## Selecting one of the crystals that contain aluminium by its density

This experiment searches 11 crystals that contain aluminium for a density of 6.64 g/cm³, allowing 0.30 g/cm³ either way. Each candidate is calculated separately with PBE, using VASP.

As a guide, the mean atomic mass of each candidate, already known, is listed in the following table.

```
candidate    structure  mean atomic mass (u)
Al4As3F3            Cm                 38.97
NaAlPt3         P6/mmm                127.04
AlCo2Ag2Bi        P3m1                 94.93
AlAg         CsCl type                 67.43
LaTiAl2O6          R32                 33.67
LaAlGe           P-6m2                 79.51
ScAlBr5Cl           P1                 63.36
MnAlCoCu          P4mm                 51.10
Al6Co2AgIr3      P-3m1                 80.36
AlIn4AuAs5P         Cm                 90.73
NaLiAl2S4         P3m1                 26.52
```

A guide for the search comes from earlier results for crystals that contain aluminium. Within this group, a higher mean atomic mass mostly goes with a higher density. Candidate 1 is Al4As3F3, giving 3.47 g/cm³. Because the last result falls short of the target, AlAg is taken next for its higher mean atomic mass of 67.43 u. Its result is 6.61 g/cm³. This crystal is the one that was looked for, so the search ends here.